At what strain along [111] under uniaxial stress does the uniaxial stress of LiAl (Fd-3m) reach 2.998 GPa, within 0.400 GPa? Calculations with PET-OMat-S in UPET are used to answer this. The available runs are limited to the settings -3, -1.5, +1.5 and +3 %.

Starting at -1.5 %, one obtains -1.858 GPa. The value so far is too low. Since more stretching needs more tensile stress, the next setting is +1.5 %, which gives 1.667 GPa.

Drawing a straight line through the two latest results gives roughly +2.6 %. The run is made at +3 %, the nearest available, and returns 3.071 GPa. This falls within the tolerance of the target, so the search ends.